## Finding the share of Nb replaced by Zn that gives NbN (WC type) a desired lattice parameter c

The question here is at which share of Nb replaced by Zn the lattice parameter c of NbN (WC type) reaches 2.885 Å, within 0.003 Å. Calculations with PET-MAD-S 1.6 in UPET are used to answer it. Calculations are available only at the following settings: 0, 5.56, 12.5 and 25 %.

The search opens with a run at 5.56 %, which gives 2.869 Å. The value is too low, and the direction to move is not yet known, so a second run follows at 25 %. It yields 2.824 Å. The result moved the wrong way, so the next run lies on the other side, at 0 %, and gives 2.884 Å. Since this agrees with 2.885 Å within the tolerance, the search is complete after three runs.